We seek, among 9 crystals that contain sulfur, one with a shear modulus of 16 GPa (tolerance 1 GPa). Candidates are calculated one by one with PET-MAD-S 1.6+D3(BJ) in UPET. From earlier calculations, the mean nearest-neighbour distances of the candidates are as follows.

```
candidate    structure  mean nearest-neighbour distance (Å)
Hf2TiSnS8           Cm                               2.4985
Al2Cu2SeS3          C2                               2.2776
In2SeS           P-6m2                               2.5828
Bi4Te3SeS2          Cm                               2.9578
Ga12Te9SeS2       P31m                               2.5130
BiSb3Te3S3          Cm                               2.6603
MgHg4Se4S         Imm2                               2.6040
Ga2SeS          P6_3mc                               2.3933
Cd3HgSe2S2          Pm                               2.5662
```

We are guided by earlier results for crystals that contain sulfur: where the mean nearest-neighbour distance is larger, the shear modulus is mostly lower.

Candidate 1 is Hf2TiSnS8, with a shear modulus of 23 GPa.

Too high. We therefore take BiSb3Te3S3, whose mean nearest-neighbour distance is larger (2.6603 Å), and obtain 10 GPa.

A linear estimate from the last two results gives a mean nearest-neighbour distance of roughly 2.5856 Å. The closest remaining candidate is In2SeS, at 2.5828 Å, which gives 16 GPa.

That matches the target within the tolerance, and the search is complete after three runs.